Crystals that contain antimony: selection by band gap

One of 13 crystals that contain antimony is to be found whose band gap is 3.3 eV, to within 0.2 eV. HSEsol calculations in the unnamed code treat one candidate at a time. Structures had been relaxed with PBE before these calculations. The table lists the known mean atomic mass of each candidate.

```
candidate        structure  mean atomic mass (u)
YNiSb         half-Heusler                    90
Y2TaSbO8                Cm                    51
K4VSbO6                 P3                    35
Al3Ga2Sb2N3            R3m                    51
TaSbO5                I4mm                    55
Li2NbSbO6              R-3                    32
Al3Ga2Sb2As3           R3m                    69
K4NbSbO6                P3                    39
Y2NiPtSb2            P-4m2                   113
AlIn4Sb3As2            R3m                   100
Li7SbO6                 R3                    19
Ca2TaSbO6             I4/m                    48
GaIn3Sb4                Cm                   113
```

Since earlier results for crystals that contain antimony mostly pair a higher mean atomic mass with a smaller band gap, the search is guided by the mean atomic mass. First candidate: Y2TaSbO8, with 4.8 eV. Too high, so next a crystal with a higher mean atomic mass: Al3Ga2Sb2As3, at 69 u. It gives 0.5 eV. Drawing a straight line through the last two results gives a mean atomic mass of about 57 u. The closest remaining crystal is TaSbO5, at 55 u, with 3.4 eV. This matches the target of 3.3 eV, so this crystal is the one sought. The search ends after three runs.